## Which of the films with (100) faces has the wanted minimum direct gap

The question is which of 10 films with (100) faces has a minimum direct gap of 2.128 eV, within 0.100 eV. I calculated the minimum direct gap with PBE in Quantum ESPRESSO, one candidate at a time.

For each candidate, the mean nearest-neighbour distance is already available from earlier calculations:

```
candidate       crystal structure    film  mean nearest-neighbour distance (Å)
ZrHfO4(100)                 I-4m2   4.0 Å                               2.0098
ZrO2(100)                I4_1/amd   4.0 Å                               1.9894
TaSi2BiO8(100)              I-4m2   6.9 Å                               1.7310
LuYV2O8(100)                I-4m2   7.1 Å                               1.7945
AlGa4P5(100)                 Imm2   3.9 Å                               2.3038
HfSnO4(100)               P-42_1m   4.8 Å                               1.9904
Rb2S3(100)                 Cmc2_1   7.6 Å                               2.5661
SnPb4Se5(100)              I4/mmm   8.8 Å                               2.8690
NbVO5(100)                 Pmn2_1   5.6 Å                               1.7336
SiGeN2O(100)                 P2_1  19.3 Å                               1.6993
```

What helps here is that, in earlier results for films with (100) faces, a larger mean nearest-neighbour distance has mostly come with a smaller minimum direct gap. So the mean nearest-neighbour distance can guide which one to check.

1. I started with Rb2S3(100), which gives 1.643 eV.
2. That's too low, so next is a crystal with a smaller mean nearest-neighbour distance: AlGa4P5(100), at 2.3038 Å. It gives 2.005 eV.
3. The value falls short, so the search moves to a smaller mean nearest-neighbour distance. ZrHfO4(100), with 2.0098 Å, comes out at 4.779 eV.

After three runs, I have to report that the search came up empty. The results and the search rule both point to a mean nearest-neighbour distance somewhere between 2.0098 Å and 2.3038 Å, and there's no untried candidate in that interval. AlGa4P5(100)'s value of 2.005 eV was the nearest we got.